At which thickness of a film with (11-20) faces does the work function of SrAl2 (P6/mmm) come to 3.583 eV, within 0.010 eV? This question is answered here with r2SCAN calculations in VASP. These calculations start from crystal structures which had been relaxed with PBEsol beforehand. Only the settings 6.9, 9.3, 11.6 and 13.9 Å were available for the runs.

Starting at 11.6 Å, the calculation returns 3.791 eV. Since the value is too high and a single run cannot tell which direction to move in, a second run at 13.9 Å was needed, and it gives 3.810 eV. The last step went in the wrong direction, so the next run was made on the other side at 6.9 Å, which gives 3.590 eV. That is within the tolerance, so this run concluded the search.